**Rh (fcc): steering its shortest interatomic distance with the pressure**

At which pressure does the shortest interatomic distance of Rh (fcc) reach 2.717 Å, to within 0.002 Å? Calculations with PBE in the unnamed code answer the question. The available runs cover -2, -1, 0, 0.9, 2.1, 4.5, 9, 15, 22.5 and 30 GPa and nothing in between.

The first run, at 0 GPa, gives 2.710 Å.

It is known that pressure usually brings the atoms closer together. With the current value too low, the search moves to −1 GPa and obtains 2.712 Å.

The last two results, joined by a straight line, suggest about −3.50 GPa. At −2 GPa, the nearest setting on offer, the value is 2.716 Å.

With the target reached within the tolerance, no further runs are needed. In total the search took three runs.